At which share of Se replaced by S does the Debye temperature of SrSe (rock salt) equal 283.4 K, within 3.0 K? PBEsol calculations in VASP 6.6.1 are used to answer this. Runs are available at 0, 25, 50, 75 and 100 % and at no intermediate or further settings.

The run at 75 % is the first and gives 315.6 K. Too high a value was obtained. With only one run the direction is unknown, so a second one is done at 50 %. It gives 297.3 K.

From the last two runs, a linear estimate gives roughly 31 %. The next run is therefore at 25 %, the nearest possible setting, and gives 281.5 K. Since this is close enough to 283.4 K, the search is complete.